Which of 8 point defects in crystals that contain nitrogen has a defect formation energy of 2.58 eV, within 0.40 eV, is determined by calculating the defect formation energy of one candidate at a time with MACE-MPA-0 in MACE. The outward shift of the neighbours of each candidate is known from earlier calculations and is listed below.

```
candidate  crystal structure                                             defect  mean outward shift of neighbours (Å)
Al4GaN5                 C2/m         Al vacancy (site 2 of 2), cell of 29 atoms                                 0.149
Ti5Ge3N             P6_3/mcm                        N vacancy, cell of 35 atoms                                 0.117
Ga3In2N5                 R3m  Ga-on-In antisite (site 2 of 2), cell of 30 atoms                                -0.165
Ta2NbN3                 Amm2                       Nb vacancy, cell of 29 atoms                                 0.065
Al3InN4                 P3m1                Al-on-In antisite, cell of 32 atoms                                -0.193
YSc5N6                 P-3m1         Sc vacancy (site 2 of 3), cell of 35 atoms                                 0.189
Al5GaN6                 P3m1         Al vacancy (site 1 of 5), cell of 47 atoms                                 0.207
HfTaNb2N4               P3m1                Ta-on-Hf antisite, cell of 32 atoms                                -0.022
```

Within point defects in crystals that contain nitrogen, earlier results associate a larger outward shift of the neighbours mostly with a higher defect formation energy, which guides the choice.

The first calculation, for the Nb vacancy in Ta2NbN3, gives 2.10 eV.

This is below the target, so a crystal with a larger outward shift of the neighbours is taken next: the N vacancy in Ti5Ge3N, with an outward shift of the neighbours of 0.117 Å. It gives 2.60 eV.

The result agrees with the target of 2.58 eV within the tolerance, and this crystal is therefore the one that was sought.